**Which of the crystals of space group Imm2 that contain arsenic has the wanted maximum zone-centre phonon frequency without LO shift**

Which of 11 crystals of space group Imm2 that contain arsenic has a maximum zone-centre phonon frequency without LO shift of 373.01 cm⁻¹, within 20.00 cm⁻¹? We calculate the maximum zone-centre phonon frequency without LO shift one candidate at a time with PBEsol in VASP. Earlier calculations give the bulk modulus of each candidate, as the following table lists.

| candidate | bulk modulus (GPa) |
|---|---|
| Al2B3As2P3 | 116 |
| B3Sb2As | 116 |
| Al2GaSbAs2 | 65 |
| Ga3SbAs2 | 61 |
| Ga2In3As5 | 60 |
| Al5As4P | 75 |
| AlGa3InAs5 | 67 |
| GaIn2SbAs2 | 54 |
| Ga2InSb2As | 53 |
| In3Sb2As | 46 |
| B3SbAsP | 135 |

Among crystals of space group Imm2 that contain arsenic, a higher bulk modulus mostly goes with a higher maximum zone-centre phonon frequency without LO shift, according to earlier results. This guides our choice of candidates.

The search begins with In3Sb2As and obtains 208.08 cm⁻¹. That is too low, so we take a crystal with a higher bulk modulus: Al5As4P, with 75 GPa. It gives 419.64 cm⁻¹. Fitting a straight line to the last two results places the target at a bulk modulus of about 69 GPa. AlGa3InAs5, at 67 GPa, is the closest of those left, and its result is 368.51 cm⁻¹. This meets the target 373.01 cm⁻¹, so this crystal is the one we look for. The search ends after three runs.